**Selecting one of the films with (100) faces by its ionisation energy**

The search looks among 10 films with (100) faces for one with an ionisation energy of 4.798 eV, to within 0.040 eV. Candidates are calculated one after the other with PBEsol in GPAW.

The candidates and their band gap, as found in earlier calculations, are as follows.

| candidate | crystal structure | film | band gap (eV) |
|---|---|---|---|
| MgGeN2(100) | Pna2_1 | 13.7 Å | 1.466 |
| NbBiTe4(100) | Pmn2_1 | 3.8 Å | 1.478 |
| Mg3Se2S(100) | I-4m2 | 8.3 Å | 2.838 |
| GaInTe5(100) | I-4 | 15.9 Å | 0.905 |
| Si2Ge3Sn(100) | I-4m2 | 4.1 Å, H-capped | 1.382 |
| Al4N3F3(100) | C2 | 8.1 Å | 1.490 |
| In3SbAs2(100) | I-4m2 | 4.4 Å | 1.057 |
| ZrSiO4(100) | I-4m2 | 7.4 Å | 3.197 |
| Li3ICl2(100) | I4/mmm | 3.9 Å | 3.515 |
| AlB2N3(100) | I-4m2 | 5.4 Å | 1.931 |

The choice is guided by a trend seen in earlier results for films with (100) faces: those with a larger band gap mostly show a higher ionisation energy.

For the first candidate, Si2Ge3Sn(100), the result is 4.674 eV. The value falls short of the target. Next is Al4N3F3(100), which has a larger band gap (1.490 eV), and it gives 4.788 eV. Since the value is within the tolerance, this crystal is the answer, and no further crystals need to be checked.